## Volume per atom across crystals that contain selenium

I used PET-OMAD-S in UPET to find which of 12 crystals that contain selenium reaches a volume per atom of 22.786 Å³. The tolerance was 0.400 Å³, and each run covered one candidate. Below is the mean atomic mass of each candidate, known before the search.

| candidate | mean atomic mass (u) |
|---|---|
| Ga2Se3 (Cc) | 75.27 |
| Zr3Hf2Se10 (C2/m) | 94.69 |
| In4Se3 (R-3m) | 99.46 |
| MgSnTeSe (R3m) | 87.40 |
| Cd2TeSe (I-42d) | 107.85 |
| CdSe2 (Pa-3) | 90.12 |
| Sc2GeTeSeS2 (Imm2) | 61.89 |
| LaGaSe3 (Imma) | 89.11 |
| Li8Se3S (Pm-3m) | 27.04 |
| Mg2CdHgSe4 (Pmm2) | 84.69 |
| Hg3SeS2 (Cm) | 124.14 |
| Pb4Te3Se (R-3m) | 161.32 |

Among crystals that contain selenium, a higher mean atomic mass mostly goes with a larger volume per atom. That is what earlier results show. It guided my choice here. I started with Cd2TeSe, which gives 31.050 Å³. The result is above the target. I moved to a crystal with a lower mean atomic mass, Li8Se3S with 27.04 u. It comes out at 16.871 Å³. A straight line through the last two results puts the target at a mean atomic mass of about 60.75 u. Sc2GeTeSeS2 comes nearest among those left, at 61.89 u. It gives 22.732 Å³. That matches the target of 22.786 Å³. The search ends with this crystal, after three runs.